Crystals of space group Imm2: selection by band gap

Question: which of 13 crystals of space group Imm2 has a band gap of 1.82 eV, within 0.20 eV? The band gap is calculated with LAK in VASP 6.6.1, one candidate at a time. Lattice parameters and atomic positions come from an earlier relaxation with PBE.

Each candidate is listed with its mean atomic mass, which is already known.

| candidate | mean atomic mass (u) |
|---|---|
| Al3AsP2 | 36 |
| NaLaZr2O6 | 44 |
| WMoN2 | 77 |
| TaNbAsP | 95 |
| TaNbN2 | 75 |
| LuScTa2O8 | 59 |
| TiAl2PbO6 | 41 |
| GeSb2Te2S2 | 91 |
| Al2GaIn2Sb5 | 96 |
| AlWN2 | 60 |
| Zr2InMo2Te8 | 116 |
| ScTa2GaO8 | 50 |
| FePdPt | 119 |

For crystals of space group Imm2, earlier results indicate that the band gap is mostly smaller when the mean atomic mass is higher. This is used to select candidates.

The first candidate is TaNbN2. Its band gap comes out as 0.00 eV. The value is below the target. The next candidate, TiAl2PbO6, has a lower mean atomic mass (41 u) and gives 1.73 eV. This meets the target within the tolerance, and the search among the crystals ends here.